### Finding a crystal with a required elastic constant C44 among crystals of space group P6/mmm

The task is to find, among 11 crystals of space group P6/mmm, a crystal whose elastic constant C44 is 120.91 GPa, allowing a deviation of 9.00 GPa. We calculate the candidates one after another with PBEsol in the unnamed code. The table below lists the mean nearest-neighbour distance of each candidate, as known from earlier calculations.

```
candidate  mean nearest-neighbour distance (Å)
Mn3Ge2Pb                                 2.503
VB2                                      1.907
Nb4Cu3                                   2.546
BaPd5                                    2.760
ScNbB4                                   2.007
ThLaIr6B4                                2.389
YIr5                                     2.684
LaAg2                                    2.932
WS3                                      2.323
SrGa2Au3                                 2.765
ZrB2                                     2.057
```

To choose among the candidates, we can draw on earlier results for crystals of space group P6/mmm. In these, crystals with a larger mean nearest-neighbour distance mostly have a lower elastic constant C44.

1. Our starting candidate is ScNbB4, whose elastic constant C44 is found to be 254.86 GPa.
2. This is too high, so we next choose a crystal with a larger mean nearest-neighbour distance: Mn3Ge2Pb, whose mean nearest-neighbour distance is 2.503 Å. It gives 76.15 GPa.
3. A straight line through the last two results places the target at a mean nearest-neighbour distance of about 2.379 Å. Of the remaining candidates, ThLaIr6B4 comes nearest, with 2.389 Å, and it gives 123.38 GPa.

With this result we have found the crystal we were looking for, and no further candidates need to be examined.